## Search over share of As replaced by Sb for a prescribed transverse speed of sound of In3As2P (Pmm2)

The question is at which share of As replaced by Sb the transverse speed of sound of In3As2P (Pmm2) equals 1.83 km/s, to within 0.01 km/s. It is answered by SevenNet-l3i5 calculations carried out in SevenNet 0.13.0. Runs are available only at the following settings: 25, 50, 75 and 100 %.

At 25 %, the calculated value is 2.12 km/s. First run: boundary setting, value too high. Consequently only one direction is open. The next run, with 75 %, returns 1.91 km/s. A straight line through the two most recent results crosses the target at approximately 94 %. Calculated at 100 %: 1.83 km/s. The search is terminated: the tolerance is satisfied after three runs.